Which pressure gives YGaIn2N4 (Pm) a minimum direct gap of 1.79 eV, within 0.02 eV, is the question here, and calculations with GLLB-SC in GPAW 26.7.0 settle it. Before these calculations, the crystal structures had been relaxed with r2SCAN. We restrict the runs to 0, 1.5, 3 and 6 GPa, and no intermediate settings are computed.

The search starts at 0 GPa, where the result is 1.67 eV. With the first run at the edge of the range and its value too low, every remaining candidate lies on one side. The search turns to 3 GPa and obtains 1.76 eV.

We continue in the same direction to 6 GPa, since the last step did not go far enough. It gives 1.85 eV. The neighbouring settings 3 GPa and 6 GPa give results on either side of 1.79 eV, but neither falls within the tolerance. The closer of the two is 3 GPa, with 1.76 eV. A straight line between the two results reaches the target at about 4.0 GPa.